## Which biaxial strain in the (001) plane gives CuO (P4_2/mmc) the Fermi velocity I want

At which biaxial strain in the (001) plane does the Fermi velocity of CuO (P4_2/mmc) reach 2.994 ×10⁵ m/s, within 0.005 ×10⁵ m/s? I answered this with PBE calculations in FLEUR MaX-R8.1. All structures come from an earlier relaxation with PBEsol. The only settings available for runs are -2.4, -1.2, 0, +1.2 and +2.4 %.

First run: 0 %, result 3.018 ×10⁵ m/s.

Since the result is too high and I could not yet tell which way to move, I tried +1.2 %: 3.049 ×10⁵ m/s.

By a straight line through the two latest results the target lies at about −0.9 %. At −1.2 %, the closest available, I get 2.995 ×10⁵ m/s.

The target of 2.994 ×10⁵ m/s is met within the tolerance, and the search stops.